To find a crystal among 11 crystals that contain copper whose minimum direct gap equals 0.399 eV within 0.060 eV, we calculated the minimum direct gap candidate by candidate using LDA in Quantum ESPRESSO. The structures entering the calculations were taken from an earlier relaxation with r2SCAN.

The table below gives the known mean atomic mass for every candidate.

```
candidate  structure  mean atomic mass (u)
CuSeCN        P6_3mc                 42.13
AlGaCu2S4        I-4                 44.00
Cu2SiS3       Cmc2_1                 41.89
AlCuSe2     P6_3/mmc                 62.12
RbTiCuN2       P-4m2                 44.98
CuCSN         P6_3mc                 30.41
BaCu2S2       I4/mmm                 65.71
Cs3CuGe4        Pmmn                 94.10
Cu4SiGeS6         P1                 45.60
VCu3O4         I-42m                 38.20
CuAgS           Cmcm                 67.83
```

For crystals that contain copper, a higher mean atomic mass has mostly been found alongside a smaller minimum direct gap in earlier results, which informed the order in which candidates were examined.

The first candidate, AlGaCu2S4, gives a minimum direct gap of 1.151 eV.

This is above the target, so we turned to a crystal with a higher mean atomic mass, namely BaCu2S2 (65.71 u), which gives 0.411 eV.

The crystal thus meets the target of 0.399 eV within the tolerance and is the one the search was aimed at.